### Which strain along [001] under uniaxial stress gives ZnCdHg2Te4 (Pmm2) the wanted volume per atom

I looked for the strain along [001] under uniaxial stress that brings the volume per atom of ZnCdHg2Te4 (Pmm2) to 32.45 Å³, within 0.02 Å³, using Stillinger-Weber in LAMMPS 22 Jul 2025 and trying one setting after another. Runs are possible only at -2.4, -1.2, 0, +1.2 and +2.4 %, so that is the set of settings to choose from.

The first run, at 0 %, gave 32.34 Å³.

The value so far was too low, and since stretching a crystal usually gives it more volume, the next setting had to lie on the side that corrects this. I chose +1.2 %, which gave 32.45 Å³. Since this lies within the tolerance, the search was complete after two runs.